# Screening crystals that contain lead for a target formation energy

Among 11 crystals that contain lead, we searched for one with a formation energy of -0.54 eV/atom, within 0.10 eV/atom, calculating one candidate at a time with SevenNet at the SevenNet-0 level. For each candidate, the table below gives the volume per atom obtained in earlier calculations.

| candidate | structure | volume per atom (Å³) |
|---|---|---|
| Ca2PbF6 | P-3m1 | 15.173 |
| Si5Ge2PbC4 | P3m1 | 15.159 |
| HgPbO3 | Cmcm | 14.829 |
| ZrAl2PbO6 | I-42m | 10.606 |
| ScTaPb2O6 | Pmm2 | 14.158 |
| HfCd2PbO6 | I4/m | 13.668 |
| SnPb3S4 | Cmmm | 26.595 |
| BaAl2Pb3Bi2O12 | I4mm | 13.864 |
| Cs2HgPbBr6 | P4/mmm | 40.075 |
| Pb2Bi | P6/mmm | 32.001 |
| Li4AuPd3Pb4 | C222 | 21.509 |

Among crystals that contain lead, a larger volume per atom has mostly gone with a higher formation energy in earlier results, and the choice of candidates is guided by this. For the first candidate, BaAl2Pb3Bi2O12, the calculation gives -1.61 eV/atom. The value lies below the target, and the next candidate, Li4AuPd3Pb4, has a larger volume per atom of 21.509 Å³. It yields -0.31 eV/atom. Being too high, this led us to a candidate with a smaller volume per atom, namely Si5Ge2PbC4 (15.159 Å³), for which the calculation gives 0.37 eV/atom. This result for Si5Ge2PbC4 goes against the rule of thumb, moving away from the target, and so the volume per atom cannot be all that matters. As the result is too high, ScTaPb2O6 was taken next because of its smaller volume per atom, 14.158 Å³, and it gives -2.40 eV/atom. Since the result falls short of the target, we moved to a larger volume per atom and calculated HgPbO3 (14.829 Å³), obtaining -0.59 eV/atom. As this value agrees with -0.54 eV/atom within the tolerance, this is the crystal sought, and the search ends here.